This search looks through 10 crystals that contain boron for a Debye temperature of 475.4 K, within 20.0 K. I ran PET-OMat-S calculations in UPET for one candidate after another. The volume per atom of each candidate is known from earlier calculations and is listed below.

| candidate | volume per atom (Å³) |
|---|---|
| Ga2BP3 (I-4m2) | 17.48 |
| In2BSb2As (I-4m2) | 27.60 |
| MnB (I4_1/amd) | 8.31 |
| ScVB2 (P2_1/m) | 10.96 |
| MnCoNi2B2 (Cm) | 8.96 |
| Lu2FeNi3B4C2 (C222) | 10.56 |
| YSc4B2N7 (Cm) | 12.05 |
| Fe3NiB2 (Fmm2) | 9.00 |
| GaB2SbAs2 (I-4m2) | 18.56 |
| Fe3CoB4 (C222) | 7.94 |

Earlier results for crystals that contain boron link the two properties: a larger volume per atom mostly means a lower Debye temperature. I pick the candidate accordingly.

Starting candidate: YSc4B2N7, result 594.5 K. The result is above the target. Next came GaB2SbAs2, with a larger volume per atom of 18.56 Å³, which gave 420.1 K. Linear estimate: volume per atom of about 16.50 Å³. Nearest remaining candidate: Ga2BP3, 17.48 Å³. Result: 516.6 K. The search closes without a match. Judging by the guiding rule and what I have computed so far, the volume per atom of the wanted crystal should be between 17.48 Å³ and 18.56 Å³. Among the candidates I have not yet tried, none lies in this window. The nearest value I obtained was Ga2BP3's, at 516.6 K.